**Finding the pressure at which TaNbO5 (C2/m) reaches a target minimum direct gap**

This section determines which pressure brings the minimum direct gap of TaNbO5 (C2/m) to 1.70 eV within 0.01 eV, using PBEsol in SIESTA 5.4.2. Calculations are available only at 0, 2, 4 and 6 GPa.

Beginning at 0 GPa, the calculation returns 1.66 eV. A value that is too low at the extreme setting of the range leaves only one direction open. The search continued with 2 GPa and obtained 1.68 eV. A linear estimate from the last two runs places the target near 4.0 GPa. The closest setting that can be used is 4 GPa, and it yields 1.70 eV. With this result inside the tolerance, the search is complete.